# Finding the biaxial strain in its plane that gives HfPbPN (single layer) a wanted film height

Using PBE in GPAW, we look for the biaxial strain in its plane at which the film height of HfPbPN (single layer) comes to 4.19 Å, with a tolerance of 0.02 Å. Only the settings -1.5, 0, +1.5 and +3 % are open to us for calculations.

At +3 %, our first run yields 4.11 Å. I start at one end of the range, and the result falls short. This leaves settings on one side only. With +1.5 %, the value becomes 4.20 Å. The run at +1.5 % gives 4.20 Å and so meets the target. In all, we make two runs. An interpolation between the runs gives about +1.67 % as the setting for exactly 4.19 Å.